Among 11 crystals of three elements, one with a volume per atom of 23.039 Å³, within 0.500 Å³, is to be found. Candidates are calculated one by one with r2SCAN in VASP. For each candidate, the mean atomic mass is known in advance. It is listed here.

| candidate | structure | mean atomic mass (u) |
|---|---|---|
| V2MoS6 | P4_2/mnm | 43.35 |
| Al2BP3 | Imm2 | 26.28 |
| Sr2ZnN2 | I4/mmm | 53.73 |
| CrW3O12 | Cm | 49.72 |
| AgBiI4 | Imma | 137.41 |
| Hg5SeS4 | I-4m2 | 121.02 |
| Mg3TeSe2 | P3m1 | 59.74 |
| NaCdSi | P4/nmm | 54.49 |
| Al4SbAs3 | R3m | 56.81 |
| Sc2SeC | R3m | 45.22 |
| Sr3GeSe4 | Pm-3m | 81.42 |

For crystals of three elements, earlier results suggest that the volume per atom tends to be larger when the mean atomic mass is higher. We let this guide the search.

For the first candidate, Sr2ZnN2, we obtain a volume per atom of 19.068 Å³. We are below the target, so we move to Sr3GeSe4, with a higher mean atomic mass of 81.42 u. Its result is 29.143 Å³. From a straight line through the last two results we estimate a mean atomic mass of 64.64 u. The nearest candidate left is Mg3TeSe2, with 59.74 u, giving 28.544 Å³. We are above the target, so we move to NaCdSi, with a lower mean atomic mass of 54.49 u. Its result is 22.854 Å³. The result fits the target of 23.039 Å³, so this is the crystal we wanted. In all, the search took four runs.